I want to find the strain along [010] under uniaxial stress at which the minimum direct gap of Ge3SnSe3S (Pm) reaches 1.129 eV, within 0.020 eV, using G0W0@PBE calculations in VASP 6.6.1. Geometries: relaxed earlier with rev-vdW-DF2, then kept fixed for these calculations. The settings open to me are 0, +1.2, +2.4 and +3.6 %, and nothing else.

The first run, at +1.2 %, gives 1.175 eV. That is too high, and one run does not tell me which way to go, so I made a second run at +2.4 %. It gives 1.074 eV. No setting hits the target. +1.2 % and +2.4 % are neighbours, and 1.129 eV lies between their results, but neither is within tolerance. The closest is +1.2 % with 1.175 eV. A straight line between the two reaches 1.129 eV at about +1.7 %.